Selecting from crystals that contain germanium by minimum direct gap

We seek, among 16 crystals that contain germanium, a crystal with a minimum direct gap of 2.000 eV. A deviation of 0.200 eV is accepted. Each candidate is calculated separately with r2SCAN, using the unnamed plane-wave code.

We begin with known results. Earlier calculations provide the volume per atom of each candidate, as listed below.

| candidate | volume per atom (Å³) |
|---|---|
| Al4GeSb2Se (I-42m) | 26.57 |
| Sc2Ge3Te3Se3 (C2/m) | 25.95 |
| HfSi5Ge6 (C2) | 22.61 |
| ZrTiGe2O8 (Immm) | 10.51 |
| Ge3TeS2 (P-3m1) | 21.85 |
| Hf2GeN4 (P-3m1) | 13.70 |
| HfSiGeSnO8 (Imm2) | 10.40 |
| Sc2SiGeO7 (Cm) | 11.97 |
| Ti2SiGeO8 (Immm) | 9.48 |
| GeTe (wurtzite) | 34.47 |
| GeS2 (P6_222) | 29.18 |
| TaIrGe (half-Heusler) | 17.85 |
| HfTiGe2O8 (I-4) | 9.89 |
| GeSe2 (P6_222) | 34.70 |
| HfGeO4 (Cmmm) | 10.95 |
| ThGeO4 (I4_1/amd) | 14.39 |

Earlier results suggest a rule that holds for crystals that contain germanium. Where the volume per atom is larger, the minimum direct gap is mostly smaller. We follow this rule in choosing candidates.

The search starts with Al4GeSb2Se, which gives 1.105 eV.

The value is too low. A smaller volume per atom is called for, so Ge3TeS2 comes next (21.85 Å³). The result is 0.221 eV.

The result for Ge3TeS2 moved away from the target, against the rule of thumb. The volume per atom is not all that counts. The search continues. Since the value is too low, a crystal with a smaller volume per atom is chosen next. This is HfGeO4, with 10.95 Å³, and it gives 2.263 eV.

On a linear estimate, the target corresponds to a volume per atom of about 12.35 Å³. The nearest remaining candidate is Sc2SiGeO7, with a volume per atom of 11.97 Å³. It yields 5.180 eV.

Against expectation, Sc2SiGeO7 moved away from the target. The volume per atom is a useful guide, but not a complete one. We proceed. To bring the value down, the search moved to a larger volume per atom: ThGeO4, with 14.39 Å³, gave 4.871 eV.

Too high. We move to a larger volume per atom and select TaIrGe, with 17.85 Å³. There the value is 1.991 eV.

This is the crystal we were looking for.